Matching a target band gap within a set of crystals that contain hydrogen

The task is to pick out, from 11 crystals that contain hydrogen, one that has a band gap of 0.527 eV within 0.100 eV. We calculate the band gap for a single candidate at a time with PBEsol, run in GPAW with local orbitals. The following table lists the candidates together with their mean atomic mass, which is already known.

| candidate | structure | mean atomic mass (u) |
|---|---|---|
| BaGaSiH | P3m1 | 59.04 |
| BaAlSiH | P3m1 | 48.35 |
| K3NaH4S4 | P1 | 22.71 |
| NaHS | Pmc2_1 | 18.69 |
| AlH3 | R-3c | 7.50 |
| Mg2GeH2O5 | Imm2 | 20.33 |
| Ba2AlGaSi2H2 | Cm | 53.69 |
| HgPb2H6 | I4/mmm | 69.00 |
| KNa3H4S4 | P1 | 20.03 |
| LiAuH2S2 | Pm | 45.01 |
| KHS | Pmc2_1 | 24.06 |

We can let earlier results guide the search. Among crystals that contain hydrogen, those with a higher mean atomic mass have mostly shown a smaller band gap. For BaGaSiH, the first candidate, the result is 0.385 eV. To bring the value up toward the target, we pick a crystal with a lower mean atomic mass, namely Ba2AlGaSi2H2 with 53.69 u. It yields 0.437 eV. That is close enough to 0.527 eV, which makes this crystal the one we wanted. We needed two runs to find it.